Here the question is which of 16 crystals of three elements reaches a band gap of 4.41 eV, within 0.10 eV. We answer it by calculating one candidate after another with sX-LDA in VASP. The crystal structures rest on a relaxation with HSE06, carried out before the present calculations. We already know the mean atomic mass of every candidate and list it below.

| candidate | structure | mean atomic mass (u) |
|---|---|---|
| Hf3TiSe8 | P1 | 101.26 |
| AgGaS2 | I-42d | 60.43 |
| LaLuSe3 | Pnma | 110.16 |
| Ba5TeSe4 | I4/m | 113.01 |
| HfTiSe4 | Pc | 90.37 |
| CdCN2 | R-3m | 38.11 |
| YTaO4 | P2/c | 55.64 |
| Ga2In3P5 | I-4m2 | 63.88 |
| Ca5TeSe4 | I4/m | 64.39 |
| MgZnSe2 | R3m | 61.91 |
| LaLuS3 | Pnma | 82.01 |
| Mg5TeSe4 | I4/m | 56.50 |
| Sc2Sn2O7 | C2/m | 39.94 |
| RhSbS | P2_13 | 85.58 |
| MgHgS2 | Cm | 72.25 |
| AlAgS2 | I-42d | 49.74 |

The search draws on a trend among crystals of three elements: in earlier results, those with a higher mean atomic mass mostly show a smaller band gap.

The first candidate is Ba5TeSe4, and its band gap is 2.26 eV.

That is too low, so the next candidate has a lower mean atomic mass: MgHgS2, at 72.25 u. It gives 1.72 eV.

Against expectation, MgHgS2 lands further from the target. The mean atomic mass alone does not govern the result, so we keep searching. To raise the result, the next candidate is Sc2Sn2O7, whose mean atomic mass of 39.94 u is lower. It gives 4.44 eV.

This crystal is the one the search looks for, so the search ends.